At which biaxial strain in the (0001) plane does the density of Zn2TeSe (R3m) come to 5.398 g/cm³, within 0.005 g/cm³? Calculations with Stillinger-Weber in LAMMPS 22 Jul 2025 answer this. Runs are available only at the following settings: 0, +0.5, +1 and +1.5 %.

The first calculation is done at 0 % and comes out at 5.461 g/cm³.
At this point the value is too high. We know that stretching a crystal usually lowers its density. Following that, the next choice is +0.5 %, and the result is 5.429 g/cm³.
The last two runs, joined by a straight line, give an estimate of about +0.98 %. The next run therefore goes to +1 %, the nearest available setting, giving 5.396 g/cm³.
That is within the tolerance, so the search ends here.